I looked for the share of In replaced by Ga that brings the film height of In3Se2S (single layer) to 4.87 Å, within 0.03 Å, using LDA in SIESTA. For reference, the setup only allows runs at 0, 33.3, 50, 83.3 and 100 %.

The first setting tried is 83.3 %, which gives 5.09 Å. That's too high, and from one run there's no telling which way to go, so the second run is at 33.3 %. It gives 5.29 Å. Since the step went the wrong way, I tried 100 % on the other side instead, which gives 4.87 Å. Good enough, as it's inside the tolerance, and the search ends there.